This search looks for the biaxial strain in the (010) plane at which the density of WMo3Te8 (Pmm2) equals 7.64 g/cm³ within 0.02 g/cm³. Each run is an rVV10 calculation in the unnamed plane-wave code. In this workflow I am limited to the settings -2, -1, 0, +1 and +2 %.

My first run is at 0 % and gives 7.76 g/cm³.

The value so far is too high. Since stretching a crystal usually lowers its density, I moved to +1 %, which gave 7.65 g/cm³. This result is close enough to the target of 7.64 g/cm³, and I end the search after two runs.